**Which of the crystals that contain copper has the required mean nearest-neighbour distance**

The task is to find a crystal with a mean nearest-neighbour distance of 1.79 Å, within 0.03 Å, among 11 crystals that contain copper. The mean nearest-neighbour distance of each candidate is computed separately with PET-OMat-S in UPET 0.3.1. The table lists the known mean atomic mass of every candidate.

| candidate | mean atomic mass (u) |
|---|---|
| Al5Ni3Cu2 (P4/mmm) | 44 |
| Cu2SnBi (Pmmn) | 114 |
| NaCuH2S2 (Pccm) | 25 |
| BaTiCuH6 (F-43m) | 28 |
| Ba2CrCuF8 (Fmmm) | 45 |
| AlCu2Ag (F-43m) | 65 |
| Cu3Ru (Cu3Au type) | 73 |
| Ta2CuO6 (Cmmm) | 58 |
| Cu5Au4Sn3 (P3m1) | 122 |
| Al2Cu5Rh (R-3m) | 59 |
| CoNi2Cu3P3 (Amm2) | 51 |

In earlier results for crystals that contain copper, crystals with a higher mean atomic mass mostly have a larger mean nearest-neighbour distance. This rule, which applies to crystals that contain copper, directs the search.

A first calculation, for Cu2SnBi, yields a mean nearest-neighbour distance of 2.65 Å. This result is too high. A crystal with a lower mean atomic mass is tried next. That is BaTiCuH6, with a mean atomic mass of 28 u. It gives 1.99 Å. The value exceeds the target, so the choice moves to a lower mean atomic mass. NaCuH2S2 (25 u) gives 1.77 Å. The result meets the target of 1.79 Å, so this is the crystal that was looked for.